We want the volume per atom of RuB2 (Pmmn) to come to 8.798 Å³, give or take 0.006 Å³, by changing the strain along [100] under uniaxial stress. Each run is a calculation with PBEsol in the unnamed code. Only the following settings are available for runs: -2.4, -1.6, -0.8 and 0 %.

A first calculation at 0 % yields 8.840 Å³. At this stage the value is too high. Physics helps with the next step: stretching a crystal usually gives it more volume. We therefore choose −0.8 %, which gives 8.801 Å³. That is within the tolerance, and the search is complete.